Which of the crystals that contain gallium has the wanted mean nearest-neighbour distance?

Here we search among 10 crystals that contain gallium for one with a mean nearest-neighbour distance of 2.08 Å, within 0.03 Å. Each candidate is calculated in turn with r2SCAN in VASP 6.6.1.

The mean atomic mass of each candidate is already known and is listed below.

<table>
<tr><th>candidate</th><th>structure</th><th>mean atomic mass (u)</th></tr>
<tr><td>Ga3Sb2As</td><td>P3m1</td><td>87.9</td></tr>
<tr><td>Ga2PN</td><td>P3m1</td><td>46.1</td></tr>
<tr><td>Al2Ga2Sb3As</td><td>Pm</td><td>79.2</td></tr>
<tr><td>Sc3AlGa3N7</td><td>Cm</td><td>33.5</td></tr>
<tr><td>CsGaCl3</td><td>cubic perovskite</td><td>61.8</td></tr>
<tr><td>GaCd2AuS4</td><td>I-42m</td><td>77.5</td></tr>
<tr><td>Al2Ga2Sb3P</td><td>Pm</td><td>73.7</td></tr>
<tr><td>ScGaBN3</td><td>P-3m1</td><td>27.9</td></tr>
<tr><td>GaBSbAs</td><td>R3m</td><td>69.3</td></tr>
<tr><td>MgAlGaO4</td><td>R3m</td><td>26.4</td></tr>
</table>

Earlier results for crystals that contain gallium show that those with a higher mean atomic mass mostly have a larger mean nearest-neighbour distance, and we use this to guide the choice. We start with CsGaCl3, which gives 2.79 Å. The value is too high. MgAlGaO4 has a lower mean atomic mass, namely 26.4 u, so it comes next, giving 1.92 Å. The straight line through the last two results meets the target at a mean atomic mass of about 32.9 u, so Sc3AlGa3N7, with 33.5 u, comes next. It gives 2.09 Å. With this result inside the tolerance, the search has found its crystal after three runs.